This section locates the pressure at which the calculated mean nearest-neighbour distance of CsHf2InO6 (P4/mmm) equals 2.2198 Å, within 0.0020 Å. All runs use PBE in SIESTA 5.4.2. Runs can be carried out only at 0, 3, 6 and 9 GPa, with no intermediate settings.

At 3 GPa, the initial calculation yields 2.2064 Å. 0 GPa is chosen next because the value is too low and pressure usually brings the atoms closer together. This run gives 2.2194 Å. The result is close enough to the target of 2.2198 Å, so no further runs are needed.